**Screening of crystals of two elements for a given shear modulus**

The question is which of 13 crystals of two elements has a shear modulus of 9.2 GPa, within 2.0 GPa. The shear modulus is calculated for one candidate at a time with PBE in Quantum ESPRESSO.

Values of the mean nearest-neighbour distance from earlier calculations are available for all candidates and are collected below.

| candidate | mean nearest-neighbour distance (Å) |
|---|---|
| ZnO (wurtzite) | 1.999 |
| InAs (rock salt) | 2.874 |
| NiIr (P4/mmm) | 2.602 |
| Pd3Sn (Cu3Au type) | 2.859 |
| SrCl2 (fluorite) | 3.048 |
| MnS (rock salt) | 2.554 |
| Fe3Pd (Cu3Au type) | 2.639 |
| TlCl (CsCl type) | 3.372 |
| SrHg (CsCl type) | 3.468 |
| InBi (zinc blende) | 2.969 |
| AuPt (P4/mmm) | 2.840 |
| BaI2 (fluorite) | 3.617 |
| Cs2S (antifluorite) | 3.555 |

The choice of the next candidate is guided by earlier results for crystals of two elements, in which a larger mean nearest-neighbour distance is mostly accompanied by a lower shear modulus.

The search starts with InBi, for which the calculation gives 13.1 GPa. Because the result lies above the target, the choice falls on a crystal with a larger mean nearest-neighbour distance, namely SrCl2 (3.048 Å). The calculated value is 13.2 GPa. Contrary to the rule of thumb, the calculation for SrCl2 moved the result away from the target. The mean nearest-neighbour distance is thus not all that matters, and further candidates are examined. As the value is too high, a candidate with a larger mean nearest-neighbour distance is selected, namely TlCl, with 3.372 Å. Its result is 8.0 GPa. The result matches the target of 9.2 GPa within the tolerance, so this crystal is the one sought, found after three runs.